My aim was to find the pressure for which the density of NiCu (R-3m) comes to 9.629 g/cm³ with an accuracy of 0.010 g/cm³. I did this with PBEsol in Quantum ESPRESSO 7.5. Runs were possible only at 0, 2, 4 and 6 GPa, so I had to choose from these values.

I started at 0 GPa and got 9.446 g/cm³.

Because pressure raises the density, and my value was too low, I tried 4 GPa next and obtained 9.633 g/cm³. That is close enough to the target of 9.629 g/cm³, and the search ended after two runs.